The question is which biaxial strain in the (100) plane gives ZrHfGe2O8 (I-4) a minimum direct gap of 4.111 eV, allowing 0.006 eV. It is settled by PBE calculations in CP2K. The geometries used here come from an earlier relaxation with PBEsol. The data cover the settings 0, +0.75, +1.5 and +2.25 % and no others.

Starting at 0 % yields 4.163 eV. Too high a value at the very first setting, which lies at one end of the range, leaves settings on one side only. Of these, +0.75 % is tried next and gives 4.144 eV.

Drawing a straight line through the two latest results puts the target near +2.05 %. At +2.25 %, the nearest setting, the result is 4.048 eV. A straight line through the last two runs reaches the target at about +1.27 %. The nearest available setting is +1.5 %, which gives 4.110 eV. Here the result is close enough to 4.111 eV to fall within the tolerance, which ends the search.